# Screening crystals that contain yttrium for a target transverse speed of sound

Which of 10 crystals that contain yttrium has a transverse speed of sound within 0.1 km/s of 2.3 km/s? Candidates are calculated one by one with SevenNet-l3i5+D3(BJ) in SevenNet. For each candidate, the volume per atom from earlier calculations is given below.

| candidate | volume per atom (Å³) |
|---|---|
| LaY2ScO6 (R3) | 14.25 |
| LuYO3 (P3m1) | 13.04 |
| YPdSb (half-Heusler) | 23.19 |
| LaYTa2O8 (P2) | 13.10 |
| Gd3YSc4O12 (Pm) | 12.46 |
| YPtSb (half-Heusler) | 23.38 |
| YNiSb (half-Heusler) | 20.73 |
| Y2HfTiO7 (Imma) | 12.41 |
| YSc2In2N5 (C2/m) | 12.52 |
| YGaIn4N6 (P3) | 15.27 |

The candidates are crystals that contain yttrium. For such crystals that contain yttrium, earlier results link a larger volume per atom with a lower transverse speed of sound in most cases. The choice relies on this link.

For the first candidate, LaYTa2O8, the transverse speed of sound comes out as 2.9 km/s. Above target. Next is LaY2ScO6, chosen for its larger volume per atom (14.25 Å³), with the result 3.3 km/s. The result for LaY2ScO6 moved away from the target, against the rule of thumb, so volume per atom alone does not decide the outcome. The search continues. Since the value is above the target, a crystal with a larger volume per atom is chosen next. This is YNiSb (20.73 Å³), which gives 2.3 km/s. With this result the target of 2.3 km/s is met, and the search stops after three runs.